Crystals that contain platinum: screening for a target net spin moment per atom

Which of 11 crystals that contain platinum has a net spin moment per atom of 0.50 μB, within 0.03 μB? We calculate the net spin moment per atom one candidate at a time with PBEsol in SIESTA 5.4.2. These calculations start from structures that we relax beforehand with LDA.

Earlier calculations give the density of states near the Fermi level for each candidate, as the table lists.

```
candidate,structure,DOS within 0.2 eV of the Fermi level (states/eV per atom)
CoNi4PdPt2,Pmmm,1.3
MnFeNi4Pt2,Pmmm,0.8
CoPt,R-3m,1.0
TiFeNi4Pt2,Pmmm,0.6
Co5Pd2Pt,P3m1,0.9
FeCoNi4Pt2,Pmmm,1.2
NiPt,R-3m,1.5
MnCoNi3Pt3,P-4m2,1.4
CoNi4Pt2Ru,Pmmm,1.5
CrFeNi4Pt2,Pmmm,1.1
FeNi4PdPt2,Pmmm,1.1
```

The search relies on earlier results for crystals that contain platinum, in which a higher density of states near the Fermi level mostly comes with a smaller net spin moment per atom. First we calculate FeCoNi4Pt2 and obtain 1.04 μB. To bring the value down, we take NiPt, a crystal with a higher density of states near the Fermi level of 1.5 states/eV per atom. The result is 0.50 μB. The result identifies this crystal as the one sought, which completes the search.